We look for the pressure that brings the density of NaN3 (R-3m) to 2.03 g/cm³, allowing a tolerance of 0.02 g/cm³. The calculations use r2SCAN in GPAW 26.7.0. Since calculations could be done at 0, 2.5, 5, 7.5 and 10 GPa only, the question must be answered among these values.

A first calculation at 7.5 GPa yields 2.27 g/cm³. 2.5 GPa is the next choice: the value is too high, and pressure raises the density. It yields 2.04 g/cm³. This lies within the tolerance, so 2.03 g/cm³ counts as reached after two runs in total.